The volume per atom of Ni3PdSi4 (Pm) depends on the strain along [010] under uniaxial stress. Which strain along [010] under uniaxial stress gives 12.824 Å³, within 0.007 Å³? MACE-MPA-0 calculations in MACE are used to find out. Runs are available only at -2.4, -1.2, 0, +1.2 and +2.4 %.

First run: 0 %, giving 12.758 Å³. Current value: too low. It is known that stretching a crystal usually gives it more volume. That points to +1.2 %, which gives 12.793 Å³. The last two runs, joined by a straight line, point to about +2.3 %. The closest available setting is +2.4 %, which gives 12.826 Å³. This meets the target of 12.824 Å³. No further runs.